**Which share of Si replaced by C brings the mean nearest-neighbour distance of SiO2 (P4_12_12) to a set value?**

For SiO2 (P4_12_12), find the share of Si replaced by C that gives a mean nearest-neighbour distance of 1.42 Å, to within 0.01 Å. You compute each setting with r2SCAN in the unnamed plane-wave code. Only the settings 0, 25, 50, 75 and 100 % are available for runs.

You start at 25 % and obtain 1.52 Å. Too high, and with only one point you cannot tell the direction. The next run, at 50 %, gives 1.42 Å. The value is within the tolerance, and the search ends after two runs.